Sought is a crystal among 8 crystals that contain bromine whose minimum direct gap is 3.016 eV (within 0.090 eV). Candidates are calculated one after the other with PBE+D3, using Quantum ESPRESSO 7.5. The calculations were done on structures that had previously been relaxed with PBE+D3(BJ).

The mean atomic mass is already known for each candidate and is listed below.

| candidate | structure | mean atomic mass (u) |
|---|---|---|
| Mg2BrCl3 | P3m1 | 39 |
| Zn2BrCl3 | P3m1 | 53 |
| SbBr3 | C2/m | 90 |
| CdHgBr4 | P-4m2 | 105 |
| CaHBr | P4/nmm | 40 |
| Mg2IBr3 | P3m1 | 69 |
| Bi2IBr | Cm | 156 |
| AuBr | I4_1/amd | 138 |

For crystals that contain bromine, earlier results indicate that the minimum direct gap is mostly smaller when the mean atomic mass is higher. This trend was applied when selecting candidates.

First, CdHgBr4 is tried, giving 1.673 eV. The value lies below the target, and a candidate with a lower mean atomic mass is taken: Zn2BrCl3 (53 u), which gives 3.219 eV. Following a straight line through the last two results, a mean atomic mass of about 60 u should fit. Mg2IBr3, with 69 u, is the nearest remaining and gives 3.026 eV. This crystal is therefore the one that was sought, and the search ends after three runs.